The aim is to find, among 10 crystals of space group P4/mmm that contain rhodium, one with a mean nearest-neighbour distance of 2.54 Å, within 0.01 Å. Candidates are calculated one by one with r2SCAN in the unnamed plane-wave code. The mean atomic mass of each candidate is already known:

```
candidate	mean atomic mass (u)
TaRhW2	162.9
Ta2Al5Rh	75.0
AlRh2W	104.2
In6Rh	113.1
Al2CuRh3	71.0
Fe4Co3Rh	62.9
PtRh	149.0
Al2CuRh	55.1
Ti4NiRh5	76.5
Ti3Rh2Mo	74.2
```

Earlier results for crystals of space group P4/mmm that contain rhodium show that those with a higher mean atomic mass mostly have a larger mean nearest-neighbour distance. This guides the choice of candidate. For Fe4Co3Rh, the first candidate, the mean nearest-neighbour distance comes out as 2.48 Å. Since the value is too low, Ti4NiRh5 is tried next for its higher mean atomic mass of 76.5 u. It gives 2.61 Å. A straight line through the last two results puts the target at a mean atomic mass of about 69.2 u. Al2CuRh3 comes nearest among those left, at 71.0 u, and gives 2.54 Å. This is the crystal that was looked for, so the search ends.